I wanted to find out which of 8 crystals of space group P31m had an effective electron mass of 0.210 mₑ, within 0.006 mₑ. The candidates were calculated one at a time with mBJ in VASP. The atomic positions and cell shapes came from an earlier relaxation with r2SCAN.

The following table gives the band gap of the candidates, which had been calculated earlier.

| candidate | band gap (eV) |
|---|---|
| AlGa3In2N6 | 2.38 |
| Al2GaIn3Sb6 | 0.69 |
| Zn6Te5S | 2.24 |
| Ga6As5N | 0.64 |
| Zn6Te5Se | 2.28 |
| GaIn5As6 | 0.66 |
| AlGa2In3Sb6 | 0.38 |
| Zn6Te5O | 1.12 |

For crystals of space group P31m, earlier results had shown that a larger band gap mostly went with a larger effective electron mass. The next candidate was chosen with this in mind. The first candidate was Ga6As5N, with a calculated effective electron mass of 0.110 mₑ. To bring the value up, a candidate with a larger band gap was needed. The choice was Zn6Te5S, at 2.24 eV, and its result was 0.211 mₑ. This identified the crystal that had been sought, so no more candidates were checked.